Among 14 crystals of space group C2/m that contain phosphorus, we search for a Debye temperature of 524.07 K, with a tolerance of 10.00 K. The Debye temperature is calculated for one candidate after another, with PET-OMat-S in UPET.

Earlier calculations give the volume per atom for each candidate. They are listed in the table below.

```
candidate  volume per atom (Å³)
Ru3OsP8                  14.792
NiSnP2O8                 11.679
TaNb2P3                  16.257
TaNb4P5                  16.593
CaBe2AsP                 16.969
RuOs3P8                  14.909
TaNb3P4                  16.533
LiPSe2                   21.593
Au2As2P                  22.121
Ni3P2Cl2                 15.141
Al3In5P8                 19.997
SrCaZn4P4                20.201
TaAsP                    17.403
YGaInP3                  20.752
```

The choice was guided by earlier results for crystals of space group C2/m that contain phosphorus. In that group, those with a larger volume per atom mostly have a lower Debye temperature.

We start with TaNb3P4. The result is 366.26 K.

This is too low. So we pick a crystal with a smaller volume per atom: NiSnP2O8, with 11.679 Å³. It gives 536.30 K.

That value is too high. We move to a larger volume per atom and take Ru3OsP8, whose volume per atom is 14.792 Å³. The result is 589.44 K.

Ru3OsP8 did not behave as expected. Its result is further from the target. This shows that volume per atom is not the only factor. We keep searching. Since the result is too high, we look for a larger volume per atom. TaNb2P3 has 16.257 Å³. Its result is 347.26 K.

From the last two results, a straight line suggests a volume per atom near 15.187 Å³. We take Ni3P2Cl2, whose volume per atom is 15.141 Å³. The result is 341.78 K.

The result for Ni3P2Cl2 moved away from the target. This goes against the rule of thumb. So volume per atom is not all that counts. We continue the search. Since the result is too low, we look for a smaller volume per atom. RuOs3P8 has 14.909 Å³. Its result is 523.02 K.

That matches the target of 524.07 K within the tolerance. The search ends with this crystal.